Target: a mean nearest-neighbour distance of 4.062 Å, within 0.040 Å, among 10 crystals that contain scandium. Candidates are computed in turn with PET-MAD-S 1.6 in UPET.

The mean atomic mass of each candidate is already known:

\begin{tabular}{lr}
\hline
candidate & mean atomic mass (u) \\
\hline
ScTiCN (R3m) & 29.7 \\
YScGaAu (P-43m) & 100.1 \\
Sc2AlIn3N6 (Amm2) & 45.4 \\
Sc5GaN6 (Cm) & 31.5 \\
Cs2ScInBr6 (Fm-3m) & 90.5 \\
Ba6NaSc (P-6m2) & 111.5 \\
YScGaN3 (C2/c) & 40.9 \\
ScZnInO4 (R3m) & 41.3 \\
YSc3GaN5 (Cmcm) & 36.4 \\
YScN2 (P4/mmm) & 40.5 \\
\hline
\end{tabular}

The choice is guided by earlier results for crystals that contain scandium: a higher mean atomic mass has mostly come with a larger mean nearest-neighbour distance.

1. First candidate: Cs2ScInBr6, with a mean nearest-neighbour distance of 2.982 Å.
2. To go up, the next choice is Ba6NaSc, whose mean atomic mass of 111.5 u is higher. It gives 4.087 Å.

This crystal fits the target, so the search stops here.